The question considered here is which share of W replaced by Ta gives PtW3 (Pm-3n) a lattice parameter a of 5.0830 Å, to within 0.0070 Å. It is answered with PET-OMAD-S calculations carried out in UPET 0.3.1. The set of settings at which calculations were possible is limited to 0, 16.7, 66.7, 83.3 and 100 %.

A first run is made at 0 %, giving 4.9862 Å.

A value that is too low at an extreme setting leaves only one direction open. Accordingly, 16.7 % was examined next, and it gave 5.0106 Å.

A straight line through the last two results reaches the target at about 66 %. The nearest available setting is 66.7 %, which gives 5.0821 Å.

With this result inside the tolerance, the search is complete after three runs.